This search looked among 12 crystals of four elements for one with an effective hole mass of 0.61 mₑ, within 0.06 mₑ, calculating one candidate after another with r2SCAN+rVV10 in VASP. Before these calculations, the structures had been relaxed with PBEsol.

Earlier calculations had already given the band gap of every candidate. These values are listed below.

```json
[
  {"candidate": "Hf2SnPb3O9 (P4mm)", "band gap (eV)": 2.8},
  {"candidate": "RbMg4ScAs4 (P2/m)", "band gap (eV)": 0.7},
  {"candidate": "Ba3SrTa2O9 (P-3m1)", "band gap (eV)": 3.9},
  {"candidate": "YAl2InN4 (P-42m)", "band gap (eV)": 1.8},
  {"candidate": "Al2GaBAs4 (P-42m)", "band gap (eV)": 0.7},
  {"candidate": "SrLaInO4 (I4mm)", "band gap (eV)": 3.3},
  {"candidate": "YAl2GaN4 (Cm)", "band gap (eV)": 2.6},
  {"candidate": "LaLuTa2O8 (C2)", "band gap (eV)": 4.4},
  {"candidate": "LuScAl2O6 (P4/mmm)", "band gap (eV)": 2.2},
  {"candidate": "AlIn3SbAs3 (Pmm2)", "band gap (eV)": 0.4},
  {"candidate": "GaInB2N4 (P3m1)", "band gap (eV)": 0.8},
  {"candidate": "K2TeBr3Cl3 (R3m)", "band gap (eV)": 2.3}
]
```

Among crystals of four elements, earlier results had shown that the effective hole mass was mostly larger where the band gap was larger. The candidates were picked with this in mind.

First, RbMg4ScAs4 was calculated: 0.25 mₑ.

The result was too low. Next came YAl2InN4, with a larger band gap of 1.8 eV, which gave 1.31 mₑ.

A straight line through the last two results put the target at a band gap of about 1.1 eV. Of the candidates left, GaInB2N4 came nearest, at 0.8 eV, and gave 0.59 mₑ.

This crystal met the target within the tolerance, so the search ended here.